Candidates from crystals of three elements with a prescribed minimum direct gap

We sought, among 9 crystals of three elements, a crystal with a minimum direct gap of 2.281 eV, within 0.060 eV. The minimum direct gap was calculated for one candidate at a time with PBE in PySCF 2.15.1. Structural relaxation had been carried out with LDA before the present calculations. For all candidates, the mean atomic mass is available beforehand, as listed below.

| candidate | mean atomic mass (u) |
|---|---|
| HfSiO4 (Cmmm) | 45.10 |
| HfSnO4 (Cmmm) | 60.20 |
| BaTiO3 (Amm2) | 46.64 |
| PbTiO3 (cubic perovskite) | 60.61 |
| CdPbTe2 (P3m1) | 143.70 |
| Al3InN4 (Pm-3m) | 31.47 |
| GaAlSb2 (P3m1) | 85.06 |
| TiSnO3 (cubic perovskite) | 42.91 |
| SrTiO3 (cubic perovskite) | 36.70 |

Among crystals of three elements, a higher mean atomic mass has in earlier results mostly gone with a smaller minimum direct gap. The selection of candidates was guided accordingly.

For GaAlSb2, taken first, the result is 0.291 eV.

Since the result is too low, a candidate with a lower mean atomic mass was selected, namely SrTiO3 (36.70 u), which gives 2.239 eV.

This is the crystal sought, identified after two runs.